The question is which of 12 films with (110) faces has an electron affinity of 4.287 eV, within 0.100 eV. The electron affinity is calculated with RPBE in VASP, one candidate at a time. Before these calculations, each structure was relaxed with PBEsol. Earlier calculations have already provided the band gap of every candidate, summarised in the table that follows.

| candidate | crystal structure | film | band gap (eV) |
|---|---|---|---|
| TiSnS4(110) | Imma | 7.5 Å | 0.673 |
| HfNiSi(110) | half-Heusler | 4.0 Å | 0.227 |
| AlAs(110) | zinc blende | 10.0 Å | 0.789 |
| InAs(110) | zinc blende | 8.6 Å | 0.943 |
| ZrO2(110) | I4_1/amd | 5.6 Å | 4.017 |
| ZrHfO4(110) | I4_1/a | 7.1 Å | 3.601 |
| PbCl2(110) | fluorite | 12.2 Å | 3.429 |
| BN(110) | zinc blende | 6.4 Å | 2.275 |
| Ge2N2O(110) | Cmc2_1 | 19.7 Å | 2.151 |
| AlSb(110) | zinc blende | 10.9 Å | 0.514 |
| SnO2(110) | rutile | 13.5 Å | 0.919 |
| Cd3Te2Se(110) | – | 14 Å, Se at the surface | 1.167 |

Among films with (110) faces, a larger band gap has generally gone together with a smaller electron affinity in earlier results, which helps to decide which candidate to try.

Starting with Cd3Te2Se(110), the calculation gives 4.091 eV. That is too low, so a crystal with a smaller band gap is chosen next: InAs(110), whose band gap is 0.943 eV. It gives 3.865 eV. The rule of thumb fails for InAs(110), whose result lies further from the target than before. Evidently the band gap is not the only factor, and the search proceeds. To bring the result up, a crystal with a smaller band gap is needed, and AlSb(110), with a band gap of 0.514 eV, gives 4.242 eV. This result lies within the tolerance, and the crystal is the one sought.